### Finding the pressure that gives K3Bi (Fm-3m) the wanted band gap

The task is to find the pressure at which the band gap of K3Bi (Fm-3m) reaches 0.97 eV, within 0.02 eV. We answer this with HSE06@PBE calculations in GPAW 26.7.0. Structure relaxation was done beforehand, using r2SCAN. The settings we are able to run are 0, 0.5, 1 and 1.5 GPa, and no others.

The first run, at 0.5 GPa, gives 0.86 eV. The value is below the target, but from a single run we cannot tell the direction. A second run at 0 GPa gives 0.73 eV. A straight line through the last two runs reaches the target at about 0.92 GPa. The nearest setting available is 1 GPa, which gives 0.97 eV. This is within the tolerance of the target, so the search stops here.